Among 11 films with (001) faces, which one has an electron affinity of 1.87 eV, within 0.10 eV? To answer this, we calculate the electron affinity with PBE in CP2K, one candidate after another. The table below gives the band gap of each candidate, taken from earlier calculations.

```
candidate	crystal structure	film	band gap (eV)
SiGeO4(001)	P2_1/c	9.4 Å	2.566
Mg4ZnO5(001)	Immm	7.5 Å	1.365
ZnWO4(001)	P2/c	10.0 Å	3.306
RbF(001)	rock salt	11.5 Å	4.907
LaTaO4(001)	C2/m	14.2 Å	3.405
BiVO4(001)	I4_1/a	11.8 Å	2.186
AlN(001)	rock salt	6.1 Å	3.432
ZnO(001)	rock salt	8.7 Å	0.671
SiGe7(001)	C2/m	8.0 Å, H-capped	1.010
Al4GeO8(001)	C2/m	22.8 Å	1.860
NaBr(001)	rock salt	12.1 Å	4.159
```

Earlier results for films with (001) faces show a pattern. Those with a larger band gap mostly have a smaller electron affinity. This guides the choice of candidates. A first calculation, for ZnO(001), gives an electron affinity of 4.60 eV. The result lies above the target. We therefore turn to a crystal with a larger band gap: ZnWO4(001), at 3.306 eV. Its value is 4.47 eV. This is too high. The next candidate should have a larger band gap. We take RbF(001), with a band gap of 4.907 eV. It gives 0.70 eV. Drawing a straight line through the last two points, we expect the target at a band gap of roughly 4.410 eV. We take NaBr(001) (4.159 eV), the nearest remaining. The result is 2.45 eV. The search ends here without a match. The results so far, together with the rule that guided the search, place the wanted crystal at a band gap between 4.159 eV and 4.907 eV. None of the untried candidates lies in that range. The closest result was that of NaBr(001), at 2.45 eV.